**Screening crystals of space group P6_322 for a target Debye temperature**

Which of 9 crystals of space group P6_322 has a Debye temperature of 642.95 K, within 10.00 K? Calculations in VASP with PBEsol answer this, one candidate after another.

The table below lists the mean atomic mass of each candidate. These values are already known.

\begin{tabular}{lr}
\hline
candidate & mean atomic mass (u) \\
\hline
Pt3N & 149.81 \\
Cu5W & 83.60 \\
LiTaO3 & 47.18 \\
Hf3CN2 & 95.92 \\
Al5W & 53.12 \\
TaAl5 & 52.64 \\
MgNi2Te3 & 87.42 \\
Al5Mo & 38.48 \\
Ti3N & 39.40 \\
\hline
\end{tabular}

Among crystals of space group P6_322, a higher mean atomic mass mostly goes with a lower Debye temperature. Earlier results show this. We use it to choose the next candidate.

1. The search begins with LiTaO3, which gives 596.31 K.
2. The value is too low. We therefore choose a crystal with a lower mean atomic mass. That crystal is Al5Mo, with 38.48 u. It gives 646.26 K.

This is within the tolerance of the target. This crystal is the one we were looking for.